Target: a lattice parameter c of 3.93 Å for Sr2HfTiO6 (P4/mmm), within 0.01 Å. Setting varied: pressure. Method: PET-OMat-S in UPET. Values are available at 0, 5, 10, 15 and 20 GPa. Other settings have no entries.

We start at 0 GPa. This gives 4.06 Å. Because pressure usually shortens the lattice parameters, a value that is too high calls for a move to 5 GPa. The run with 5 GPa gives 4.03 Å. A straight line through the last two runs reaches the target at about 21.7 GPa. The nearest available setting is 20 GPa. It gives 3.93 Å. This matches the target of 3.93 Å within the tolerance. The search stops after three runs.